In this part I wanted to find out at which biaxial strain in the (010) plane the band gap of LiNbO3 (C2/m) reaches 3.620 eV, within 0.004 eV. To answer this I ran calculations with PBE in Quantum ESPRESSO. Only -2.25, -1.5, -0.75 and 0 % could be used as settings in my runs.

My first run, at −1.5 %, gave 3.609 eV. The value was below the target, but with only one run I did not know in which direction to change the setting. I therefore tried −0.75 % next and got 3.629 eV. Neither −1.5 % nor −0.75 % gives a result within the tolerance of the target, although the target of 3.620 eV lies between their results and the two settings are neighbours. The best I could get was 3.629 eV with −0.75 %. A straight line between the two results reaches the target at roughly −1.09 %.